The question is at which share of Ti replaced by Hf the lattice parameter c of ZrTi3O8 (C2/m) reaches 4.8233 Å, within 0.0080 Å. We answer it with PBE calculations in VASP. The available runs are at 0, 33.3, 66.7 and 100 % only.

We start at 100 % and get 4.8706 Å. The first run used an end of the available range and gave a value above the target. Only settings on one side remain, so 66.7 % is run next. It gives 4.8238 Å. That meets the target: 66.7 %, with 4.8238 Å, after two runs.